Target: a minimum direct gap of 5.14 eV (tolerance 0.20 eV) among 11 crystals that contain boron. I run LDA in ABINIT on one candidate after another. Structure relaxation was done earlier, with PBE.

Known mean atomic mass of each candidate:

| candidate | structure | mean atomic mass (u) |
|---|---|---|
| Al2GaB2N5 | R3m | 21.5 |
| AlBP2 | R3m | 24.9 |
| BN | wurtzite | 12.4 |
| BC2N | Pmm2 | 12.2 |
| AlBN2 | P3m1 | 16.5 |
| ScBN2 | P3m1 | 20.9 |
| Al3Ga2BN6 | P3m1 | 26.3 |
| InBN2 | P3m1 | 38.4 |
| GaBP2 | R3m | 35.6 |
| LiBS2 | R3m | 20.5 |
| AgBS2 | R3m | 45.7 |

I go by a trend from earlier results for crystals that contain boron: the ones with a higher mean atomic mass mostly have a smaller minimum direct gap.

I begin with AgBS2 and get 0.51 eV. Below target, so I go to Al2GaB2N5, with a lower mean atomic mass of 21.5 u, and get 3.48 eV. That is below the target. I move to a lower mean atomic mass and take BN (12.4 u), which gives 8.16 eV. Drawing a straight line through the last two points, I expect the target near a mean atomic mass of 18.3 u. I take AlBN2 (16.5 u) and get 5.01 eV. This is the crystal sought. Search finished after four runs.